A search of crystals of space group I4/mmm that contain nitrogen for a given bulk modulus

The task is to find a crystal with a bulk modulus of 172.10 GPa, within 6.00 GPa, among 12 crystals of space group I4/mmm that contain nitrogen. The bulk modulus of each candidate is computed separately with PET-OMat-S in UPET.

The volume per atom of each candidate is known from earlier calculations and is listed below.

| candidate | volume per atom (Å³) |
|---|---|
| Hf2TiVN4 | 10.67 |
| Hf2RuN3 | 11.24 |
| MgHf4ZnI2N6 | 15.16 |
| Co5Pd3N2 | 11.54 |
| Th2BiN2 | 23.65 |
| Ti2NbN3 | 10.15 |
| Zr2Hf3N5 | 11.84 |
| YSc2GaN4 | 12.08 |
| Fe14CoNiN4 | 10.85 |
| GaIn2N3 | 12.11 |
| Y2AlN3 | 13.18 |
| ZrMo2CN2 | 11.00 |

Earlier results for crystals of space group I4/mmm that contain nitrogen show that those with a larger volume per atom mostly have a lower bulk modulus. This guides the choice of the next candidate.

Start with Y2AlN3. The result is 142.14 GPa.

The result is below target, so a smaller volume per atom is called for. Co5Pd3N2 has 11.54 Å³ and comes out at 187.02 GPa.

Drawing a straight line through the last two points gives a target volume per atom of about 12.09 Å³. The candidate closest to this is YSc2GaN4, with 12.08 Å³. It yields 175.78 GPa.

The condition is satisfied, and the search is complete after three runs.